### Tuning the electronic permittivity of SiC (P3m1) by strain along [0001] under uniaxial stress

This section asks which strain along [0001] under uniaxial stress gives SiC (P3m1) an electronic permittivity of 7.19, within 0.01, and answers it with PBEsol calculations in VASP 6.6.1. Calculations can be done at 0, +1, +2 and +3 % and at no other setting.

The search begins at 0 %, with a result of 7.16.

A value that is too low at the outermost setting leaves a single direction open. The search therefore continues with +2 % and obtains 7.22.

The last two runs, joined by a straight line, point to about +1.0 %. At +1 %, the nearest setting available, the result is 7.19.

With this value the target of 7.19 is met, and no further run is needed.